The question is at which pressure the volume per atom of ZnS (zinc blende) reaches 19.01 Å³, within 0.06 Å³. I answered it with r2SCAN calculations in GPAW. The only settings I can do runs at are 0, 2, 4 and 6 GPa.

First I tried 0 GPa. That gives 19.45 Å³. So far the value is too high. We know that pressure lowers the volume per atom, so the next setting I tried was 2 GPa. It gave 18.99 Å³. This is close enough to 19.01 Å³, so no further runs were needed.